Calculations with PBE in VASP 6.6.1 were used to find the biaxial strain in the (010) plane that brings the minimum direct gap of TiSi3O8 (C2/m) to 1.742 eV within 0.008 eV. Within this data set, the setting takes the values 0, +0.75, +1.5 and +2.25 % only.

The first run, at +1.5 %, gives 1.843 eV. This is above the target. A single run does not show which direction to take, so a second run was made at +2.25 %, giving 1.902 eV. A linear estimate based on the last two runs gives about +0.22 %. Of the available settings, 0 % is closest. It yields 1.740 eV. This meets the target within the tolerance, so the search terminates.